We search 11 crystals that contain caesium for a mean nearest-neighbour distance of 2.2148 Å, with a tolerance of 0.0600 Å, calculating one candidate at a time with MACE-MPA-0+D3(BJ) in MACE.

For every candidate, the mean atomic mass is already known and is given in the following table.

```
candidate              mean atomic mass (u)
CsRbPb2Cl6 (P4/mmm)                      85
CsCuH2O2 (C2)                            38
CsZr2BiO6 (P4/mmm)                       62
CsAuCl3 (I4/mmm)                         87
CsLaZr2O6 (Amm2)                         55
Cs3SbBr6 (Fm-3m)                        100
CsLiTa2O6 (Amm2)                         60
CsBr (CsCl type)                        106
CsBrO3 (R3m)                             52
CsClO4 (F-43m)                           39
CsRbMnHgF6 (P4_2/mmc)                    59
```

Previous work on crystals that contain caesium shows that a higher mean atomic mass mostly comes with a larger mean nearest-neighbour distance, which gives us a sensible order in which to try the candidates.

The first candidate is CsBrO3, whose mean nearest-neighbour distance comes out at 1.9958 Å. The result is below the target, so we move to a crystal with a higher mean atomic mass. We choose CsLiTa2O6 (60 u), which gives 2.0275 Å. Too low. A higher mean atomic mass should help, so CsZr2BiO6 is next, with a mean atomic mass of 62 u. It gives 2.2492 Å. The target of 2.2148 Å is met within the tolerance, so this is the crystal we wanted.